Searching among crystals of four elements for a target effective electron mass

Here the search runs over 9 crystals of four elements, seeking an effective electron mass of 0.731 mₑ within 0.020 mₑ. We compute one candidate at a time, with GLLB-SC in GPAW. Structural relaxation was carried out earlier with HSE06 and not repeated for these calculations.

We already have the minimum direct gap for each candidate from previous calculations:

```
candidate             minimum direct gap (eV)
Ba2TaBiO6 (C2/m)                         4.36
SrCa2SbN (P4/mmm)                        1.57
B8SbAsP6 (Amm2)                          1.63
ZnSnAsP (I2_12_12_1)                     0.87
NbAlPb2O6 (Fm-3m)                        4.53
Li8ZrSnO8 (Amm2)                         6.27
ZnHgPbSe3 (P3m1)                         1.44
ZnBePbSe3 (P3m1)                         1.81
Mg2SiSnAs4 (I-4)                         2.18
```

The choice is guided by what earlier results show for crystals of four elements, namely that a larger minimum direct gap mostly comes with a larger effective electron mass. We start with Mg2SiSnAs4, whose effective electron mass comes out as 0.146 mₑ. To bring the value up, we pick Li8ZrSnO8, whose minimum direct gap of 6.27 eV is larger. This yields 0.765 mₑ. To bring the value down, we pick NbAlPb2O6, whose minimum direct gap of 4.53 eV is smaller. This yields 0.735 mₑ. That matches 0.731 mₑ within the tolerance, so this crystal is the one sought, found after three runs.